### The isotropic strain at which HfO2 (P2_1/c) reaches the pressure I was after

Using r2SCAN in the unnamed code, I looked for the isotropic strain at which the pressure of HfO2 (P2_1/c) equals 21.3 GPa to within 2.0 GPa. I could only run the calculations at -2.89, -0.52, +0.84 and +2.18 %, so the answer has to come from those settings.

I started at +2.18 % and got −12.3 GPa. So far the value was too low. It is well established that compressing the lattice raises the pressure, so the next setting to try was +0.84 %, and it gave −5.2 GPa. By a straight line through the last two points, the target should lie around −4.2 %. At −2.89 %, the nearest setting, the result is 20.3 GPa. That is close enough to the target of 21.3 GPa, so the search ends after three runs.